Using VASP with optB86b-vdW, the maximum zone-centre phonon frequency without LO shift is calculated for one candidate at a time, to find which of 11 crystals of space group P6_3/mmc has a value of 430.99 cm⁻¹, within 10.00 cm⁻¹. For each candidate, the volume per atom has been calculated before, and the values are given in the table below.

```
candidate	volume per atom (Å³)
Si	20.3
MoSe2	20.5
Na3Bi	30.6
Na3As	24.8
MoS2	17.9
LaZnSi	22.2
WS2	18.0
WSe2	20.6
InC	16.4
MoTe2	25.3
TaC	13.1
```

For crystals of space group P6_3/mmc, previous calculations suggest that a larger volume per atom usually goes together with a smaller value of the maximum zone-centre phonon frequency without LO shift. The search made use of this trend. For the first candidate, Na3Bi, the calculated maximum zone-centre phonon frequency without LO shift is 183.32 cm⁻¹. The value is too low. The next choice is therefore LaZnSi, which has a smaller volume per atom of 22.2 Å³, and its result is 325.09 cm⁻¹. A straight line through the two latest results points to a volume per atom near 15.9 Å³. The remaining candidate closest to this is InC (16.4 Å³). The calculation yields 481.45 cm⁻¹. The last two results give a straight line. The target lies at a volume per atom of about 18.3 Å³. Of the candidates left, WS2 is closest (18.0 Å³). It gives 433.17 cm⁻¹. This is within the tolerance of the target, so this crystal is the one that was looked for.